Which of 12 crystals of space group P2_1/c has a band gap of 2.255 eV, within 0.100 eV? The band gap is calculated with rev-vdW-DF2 in Quantum ESPRESSO, one candidate at a time.

From earlier calculations, the candidates have the following volumes per atom:

```
candidate,volume per atom (Å³)
ZnC2S4,18.44
Ge2SeS,22.23
BiBr3,35.96
SnBr4,36.43
As2S3,22.97
SiS2,22.71
InBr3,34.51
PdSeS,20.34
InCl3,28.66
InI3,43.48
AuCl3,26.34
GeS2,24.18
```

Among crystals of space group P2_1/c, earlier results link a larger volume per atom to a larger band gap in most cases. The search uses this. For AuCl3, the first candidate, the band gap comes out as 1.022 eV. Below the target. Next is BiBr3, whose volume per atom is larger at 35.96 Å³, giving 2.614 eV. The last two results, joined by a straight line, place the target at a volume per atom of about 33.79 Å³. InBr3, at 34.51 Å³, is nearest and gives 2.204 eV. That matches the target of 2.255 eV, so this is the crystal sought. The search ends after three runs.